# Crystals of four elements: search for a crystal with the required refractive index

Calculations with r2SCAN+D3(BJ) in the unnamed plane-wave code were run one candidate at a time to find which of 12 crystals of four elements gives a refractive index of 1.88 within 0.02. The crystal structures had been relaxed with r2SCAN beforehand. Values of band gap for all candidates, taken from previous calculations, were as follows.

| candidate | band gap (eV) |
|---|---|
| ScAl2InO6 (Cm) | 4.01 |
| CsPH2O4 (P2_1/m) | 5.98 |
| KNa2SbS4 (I-42m) | 2.50 |
| Mg2Cd2TeS3 (Cm) | 1.46 |
| SiGe2SnO8 (C2) | 3.66 |
| TiGeN2O (Cc) | 2.97 |
| LiGaSiSe4 (I-4) | 3.12 |
| Ba2LaTaO6 (C2/m) | 4.13 |
| NbAl2SbO8 (Cm) | 3.76 |
| Ca2AuBrO2 (R-3m) | 3.25 |
| LuTa2InO8 (P2) | 4.20 |
| LuYAl2O6 (Imm2) | 5.13 |

For crystals of four elements, earlier results indicated that the refractive index was mostly lower where the band gap was larger. The search made use of this.

The initial candidate, TiGeN2O, yielded a refractive index of 2.14. Too high. The next candidate, Ba2LaTaO6, had a larger band gap (4.13 eV) and gave 2.08. Since the value exceeded the target, LuYAl2O6 was chosen for its larger band gap of 5.13 eV. The result was 1.98. To bring the value down, a larger band gap was needed. CsPH2O4, at 5.98 eV, was calculated and returned 1.53. The search ended without a match. Based on the results so far and the rule that guided the search, the wanted crystal was expected to have a band gap between 5.13 eV and 5.98 eV, but none of the untried candidates fell in that range. The closest result was that of LuYAl2O6, at 1.98.